We ask at which biaxial strain in the (0001) plane the birefringence of TiSnPb2O6 (R3m) reaches -0.0500, within 0.0020, and answer this with PBE calculations in VASP. It should be kept in mind that the calculations were restricted to -2, -1, 0, +1 and +2 %.

We begin at 0 %, where the calculation yields -0.0413. Being above the target, this result calls for a second run to fix the direction. At -1 %, the value is -0.0323.

The last two runs, joined by a straight line, point to roughly +1.0 %. At +1 %, the closest setting available, the value is -0.0504. This meets the target: at +1 %, the value is -0.0504, close enough to -0.0500. The search took three runs.